Among 11 crystals that contain germanium, one with a density of 12.987 g/cm³ within 0.400 g/cm³ is sought. PET-OMat-S calculations in UPET 0.3.1 treat one candidate at a time. The candidates and their mean atomic masses, known in advance:

```json
[
  {"candidate": "SiGe2", "structure": "P-3m1", "mean atomic mass (u)": 57.8},
  {"candidate": "Ir4SiGe3", "structure": "Pm", "mean atomic mass (u)": 126.9},
  {"candidate": "Ag2GePbO4", "structure": "P-6m2", "mean atomic mass (u)": 69.9},
  {"candidate": "Si5Ge2C", "structure": "Pmm2", "mean atomic mass (u)": 37.2},
  {"candidate": "Ca2Pd2Ge", "structure": "Fdd2", "mean atomic mass (u)": 73.1},
  {"candidate": "NiGe", "structure": "Pmmn", "mean atomic mass (u)": 65.7},
  {"candidate": "Si5GeP7N", "structure": "Pm", "mean atomic mass (u)": 31.7},
  {"candidate": "NiPd2RuGe2", "structure": "P-4m2", "mean atomic mass (u)": 86.3},
  {"candidate": "InNi4Ge3", "structure": "Im-3m", "mean atomic mass (u)": 70.9},
  {"candidate": "GeSn2Pb", "structure": "P-4m2", "mean atomic mass (u)": 129.3},
  {"candidate": "HfSi4Ge5", "structure": "Cm", "mean atomic mass (u)": 65.4}
]
```

Within crystals that contain germanium, earlier data link a higher mean atomic mass with a higher density in most cases. This guides the choice, and the rule is not applied beyond crystals that contain germanium.

Starting with InNi4Ge3, the calculated density is 8.554 g/cm³. The result falls short of the target. Next is Ir4SiGe3, whose mean atomic mass is higher at 126.9 u, and it gives 13.437 g/cm³. This is too high, so a crystal with a lower mean atomic mass is next: NiPd2RuGe2, with 86.3 u. It gives 9.737 g/cm³. The search did not find the wanted crystal. Its mean atomic mass should fall between 86.3 u and 126.9 u, going by the rule followed and the results from three runs. No candidate left untried lies in that interval. The closest result was for Ir4SiGe3, with 13.437 g/cm³.